We look for the pressure at which the mean nearest-neighbour distance of MgZnHg2O4 (Pmmm) reaches 2.285 Å, within 0.003 Å, using r2SCAN in VASP. We can run at 0, 4, 8 and 16 GPa only.

At 4 GPa, the first result is 2.291 Å. Next comes 16 GPa, chosen because pressure usually brings the atoms closer together and the value so far is too high. This run gives 2.244 Å. The results at 4 GPa and 16 GPa enclose the target, so 8 GPa comes next and yields 2.274 Å. Since 2.285 Å falls between the results for the neighbouring settings 4 GPa and 8 GPa, and neither is within the tolerance, the search stops here. The nearer result is that of 4 GPa, 2.291 Å. A straight line between the two reaches the target at roughly 5.4 GPa.

Below is every run from this study, in chronological order.

| pressure (GPa) | mean nearest-neighbour distance (Å) |
|---|---|
| 4 | 2.291 |
| 16 | 2.244 |
| 8 | 2.274 |